# AlIn2AsP2 (P3m1): adjusting pressure to reach a given lattice parameter a

I ask at which pressure the lattice parameter a of AlIn2AsP2 (P3m1) reaches 4.143 Å, within 0.002 Å, and answer it with MACE-MPA-0 calculations in MACE. For this question I am restricted to runs at 0, 0.5, 1 and 2 GPa.

I start at 0 GPa and obtain 4.161 Å. So far the result is too high. It is known that pressure usually shortens the lattice parameters. This points me to 1 GPa, and that run gives 4.142 Å. With this value inside the tolerance, the search is complete after two runs. The runs, interpolated, place the exact value 4.143 Å near 0.947 GPa.